**NbAs (I4_1md): finding the right biaxial strain in the (001) plane for a target strain normal to the plane**

Looking for the biaxial strain in the (001) plane that puts the strain normal to the plane of NbAs (I4_1md) at 2.37 % to within 0.20 %, using WC calculations in Quantum ESPRESSO 7.5. The available settings are limited to -2, -1, +1 and +2 %, and the answer must be sought among these.

At +1 % the first run comes out at -0.96 %.
With the value too low and knowing that a crystal that is stretched in a plane usually gets thinner across it, we step over to -2 %. That run gives 2.26 %.
That is within the tolerance, so the search stops here after two runs.